# Finding a crystal with a wanted in-plane Young's modulus among single layers that contain tellurium

Using PET-OMat-S+D3(BJ) in UPET 0.3.1, we will calculate the in-plane Young's modulus of 11 single layers that contain tellurium one by one until we find one at 54.59 N/m, allowing a deviation of 1.00 N/m.

The table below collects the mean nearest-neighbour distance for all candidates, known from earlier calculations.

| candidate | mean nearest-neighbour distance (Å) |
|---|---|
| Y2Te3 | 3.01 |
| Al3GaIn2Te6 | 2.64 |
| WMoTe4 | 2.72 |
| ScSbTe3 | 2.93 |
| Ga6TeSe3S2 | 2.44 |
| In6TeSe3S2 | 2.63 |
| InSbTe3 | 2.97 |
| GaTe | 2.56 |
| Al3Ga2InTe6 | 2.61 |
| BiSbTe3 | 3.05 |
| Al6TeSe3S2 | 2.42 |

Here a trend helps: among single layers that contain tellurium, a larger mean nearest-neighbour distance mostly goes with a lower in-plane Young's modulus, according to earlier results. This guides which candidate to try next.

1. First on the list is Al6TeSe3S2, which gives an in-plane Young's modulus of 70.46 N/m.
2. That is too high, so next is a crystal with a larger mean nearest-neighbour distance: WMoTe4, at 2.72 Å. It gives 79.29 N/m.
3. Here WMoTe4 breaks the rule of thumb, since its result lies further from the target. This shows that mean nearest-neighbour distance is not everything, so we keep searching. Because the result is too high, we choose BiSbTe3, whose mean nearest-neighbour distance of 3.05 Å is larger. Its result is 44.60 N/m.
4. That falls short, so the next candidate is ScSbTe3, with a smaller mean nearest-neighbour distance of 2.93 Å. Its result is 54.56 N/m.

This crystal matches the target, which ends the search after four runs.